Calculations with LDA in ABINIT were performed for one candidate at a time, in order to identify among 12 crystals of space group Cmmm one whose band gap is 4.215 eV, within 0.100 eV.

For each candidate, the volume per atom is known from previous calculations and is shown in the table below.

```
candidate  volume per atom (Å³)
TaAl                       15.9
Si3GeO8                     8.0
HfSi2SnO8                   9.7
HfGeO4                     10.6
HfSiO4                      9.8
NbAlO4                     10.0
ZrSnO4                     12.2
HfSnO4                     11.9
Hf3TiO8                    11.5
Si2SnPbO8                  10.1
NaLiTa2O6                  11.1
Si3SnO8                     8.6
```

The selection was guided by earlier results for crystals of space group Cmmm, in which a larger volume per atom is mostly accompanied by a smaller band gap. The calculation for Hf3TiO8, taken first, gave 2.668 eV. As the value fell short of the target, Si3SnO8, whose volume per atom is smaller at 8.6 Å³, was calculated next and gave 3.732 eV. This result is too low, so a candidate with a smaller volume per atom was taken next: Si3GeO8, with a volume per atom of 8.0 Å³. It gave 4.283 eV. This crystal was therefore identified as the one sought, after three runs.